Target: a shear modulus of 47 GPa, within 3 GPa, among 11 crystals that contain aluminium. Candidates are computed in turn with PET-OMAD-S in UPET.

The formation energy of every candidate is known from earlier calculations and listed below.

| candidate | formation energy (eV/atom) |
|---|---|
| SrAlSnH (P3m1) | −0.4817 |
| Al6In (C2/m) | 0.0762 |
| AlGa2As2P (I-4m2) | −0.3734 |
| AlGaRu2 (P4/mmm) | −0.4695 |
| Sc4AlInN6 (Pmmm) | −1.5128 |
| AlCuRh2 (P4/mmm) | −0.5160 |
| ScAlGa (Imma) | −0.5409 |
| ScAlN2 (C2/m) | −1.6332 |
| Al2CuPt (P-6m2) | −0.4317 |
| Nb3Al (Pm-3n) | −0.1773 |
| AlIn3Sb2As2 (C2) | −0.1599 |

For crystals that contain aluminium, earlier results suggest that the shear modulus is mostly lower where the formation energy is higher, so the choice follows the formation energy. The search starts with Sc4AlInN6, which gives 132 GPa. This is too high. The next candidate should have a higher formation energy. AlIn3Sb2As2, at −0.1599 eV/atom, gives 24 GPa. From the last two results, a straight line points to a formation energy near −0.4480 eV/atom. Al2CuPt is nearest among those left, with −0.4317 eV/atom, and gives 47 GPa. This crystal is the one the search was looking for.